The goal was to identify which of 9 crystals with the Heusler structure has a net spin moment per atom of 1.054 μB to within 0.040 μB. For this purpose, the net spin moment per atom was calculated with LDA in VASP, one candidate after another. Earlier calculations provide the density of states near the Fermi level for each candidate, and these values are collected in the following table.

```
candidate,DOS within 0.2 eV of the Fermi level (states/eV per atom)
VCo2Si,1.22
MnCo2Ge,0.39
MnGa2Co,1.51
AlCo2Mo,1.18
AlFe2Mo,0.94
AlFeCo2,0.47
Mn2AuPd,0.74
MnCrAl2,0.72
CrCo2Ge,0.77
```

For crystals with the Heusler structure, a higher density of states near the Fermi level has mostly been found alongside a smaller net spin moment per atom in earlier results, which informed the order in which candidates were examined. The initial calculation, for AlFeCo2, gives 1.193 μB. This is above the target, so we turned to a crystal with a higher density of states near the Fermi level, namely MnCrAl2 (0.72 states/eV per atom), which gives 1.050 μB. Its value matches the target of 1.054 μB within the tolerance, so this is the crystal that was sought.